At what strain along [100] under uniaxial stress does the band gap of YAlGaN3 (Cm) reach 2.427 eV, within 0.005 eV? Calculations with PBE in SIESTA 5.4.2 answer the question. Runs were possible at a fixed set of values, namely -1.5, 0, +1.5 and +3 %.

We start at +3 %. The result is 2.449 eV. The first result, from an end of the range, was too high. All remaining settings lie on one side of it. The next choice is 0 %. That run returns 2.389 eV. Drawing a straight line through the last two results points to about +1.9 %. The closest setting we can use is +1.5 %. It gives 2.424 eV. This result is close enough to the target of 2.427 eV. The search is over after three runs.

For reference, the following table collects each run from the text in its original order.

| strain (%) | band gap (eV) |
|---|---|
| 3 | 2.449 |
| 0 | 2.389 |
| 1.5 | 2.424 |